Finding the strain along [11-20] under uniaxial stress that gives InGaZnO4 (R3m) a chosen volume per atom

We asked at which strain along [11-20] under uniaxial stress the volume per atom of InGaZnO4 (R3m) reaches 11.98 Å³, to within 0.01 Å³, and answered this with PET-OMat-S calculations in UPET. Only the settings -4.5, -3, -1.5 and 0 % are accessible in these calculations.

Starting at 0 %, we obtain 12.18 Å³. At this point the value is too high. It is known that stretching a crystal usually gives it more volume. Following this, we chose -3 %, which gives 12.05 Å³. A straight line through the last two runs reaches the target at about -4.6 %. The nearest available setting is -4.5 %, which gives 11.98 Å³. That result lies within the tolerance, so the search stops after three runs.